**Minimum direct gap target across crystals that contain selenium**

Goal: among 11 crystals that contain selenium, find one with a minimum direct gap of 2.67 eV, within 0.10 eV. Minimum direct gap is calculated one candidate at a time with HSE06 in the unnamed code.

Earlier calculations supply formation energy for all candidates, listed below.

```
candidate     structure  formation energy (eV/atom)
Ca5SeS4            C2/m                     -2.3012
Mg2Zn2HgSe5       I-4m2                     -0.9650
Zn3Be2SeS4        I-4m2                     -0.9859
Cd4HgTe4Se          R3m                     -0.5580
AgSbSeS             R3m                     -0.1752
ZnAu2SiSe2S2         C2                     -0.3687
ZnCu2GeSe4        I-42m                     -0.4924
InCuSe2           I-42d                     -0.5960
MgSn2Pb2Se5        Imm2                     -0.6449
CdCu2SnSe3S          Cm                     -0.5111
CdCu2SiSe2S2       Fmm2                     -0.5905
```

For crystals that contain selenium, a higher formation energy has mostly gone with a smaller minimum direct gap in earlier results. That trend steers the selection.

First candidate: ZnAu2SiSe2S2. Minimum direct gap: 1.69 eV.

Result too low. Next candidate Mg2Zn2HgSe5, formation energy -0.9650 eV/atom, lower than before. Result 1.86 eV.

The result is below target, so Zn3Be2SeS4, with a lower formation energy of -0.9859 eV/atom, is next. It gives 3.87 eV.

After three runs, the search stops here. The trend in the results and the search rule place the wanted formation energy between -0.9859 eV/atom and -0.9650 eV/atom, and no untried crystal has a value there. The nearest was Mg2Zn2HgSe5's, at 1.86 eV.